### Selection among crystals of four elements by minimum direct gap

Problem: which of 10 crystals of four elements has a minimum direct gap of 2.775 eV within 0.100 eV? The minimum direct gap is calculated one candidate at a time with r2SCAN in the unnamed plane-wave code. The mean nearest-neighbour distance of each candidate is known from earlier calculations and is listed below.

```
candidate    structure  mean nearest-neighbour distance (Å)
GaCd2CuS4        I-42m                                 2.36
ScAl2InO6           Cm                                 1.92
AlGa2InP4         P3m1                                 2.39
AlGa2InAs4        Amm2                                 2.48
MgCdSeS           Pmm2                                 2.51
Ba3ZrTi2O9       P-3m1                                 2.17
Zr4PdPt3Ge4      P-43m                                 2.66
GeSnSeS3            P1                                 2.28
Ba2LaTaO6          R-3                                 2.18
Y4AlGaN6            Cm                                 2.06
```

Rule from earlier results, limited to crystals of four elements: a larger mean nearest-neighbour distance mostly goes with a smaller minimum direct gap. This rule guides the choice.

Calculation begins with AlGa2InP4, which gives 1.434 eV.

The result falls short of the target. The next candidate has a smaller mean nearest-neighbour distance: Ba3ZrTi2O9 (2.17 Å), giving 2.713 eV.

The tolerance is met, and this crystal is the one looked for. The search took two runs.